Mean nearest-neighbour distance across crystals that contain mercury

This page tracks a search among 11 crystals that contain mercury. The goal is a mean nearest-neighbour distance of 3.33 Å, give or take 0.03 Å. Candidates are calculated one by one with PET-OMat-S in UPET.

For all candidates, the mean atomic mass is known in advance:

| candidate | structure | mean atomic mass (u) |
|---|---|---|
| Hg4TeSeS2 | P-4m2 | 134 |
| CaHg3 | Cu3Au type | 160 |
| Zn3CdHgS5 | R3m | 67 |
| Mg4Hg2Te4SeS | C2 | 93 |
| Mg2Hg2Ge3PbAs8 | C2 | 92 |
| Y4InAgHg2 | R-3m | 122 |
| Hg3Se2S | P3m1 | 132 |
| Mg4Hg4Se3S5 | R3m | 81 |
| MgTiHg6 | P-6m2 | 159 |
| CdHg5S6 | P31m | 109 |
| Hg2PCl | P3m1 | 117 |

For crystals that contain mercury, earlier results link mean atomic mass and mean nearest-neighbour distance. A higher mean atomic mass usually means a larger mean nearest-neighbour distance. The choice follows that link. For Zn3CdHgS5, the first candidate, we get 2.40 Å. Since the value is too low, we look for a higher mean atomic mass. CaHg3 has 160 u. It gives 3.33 Å. This crystal matches the target within the tolerance. The search is done.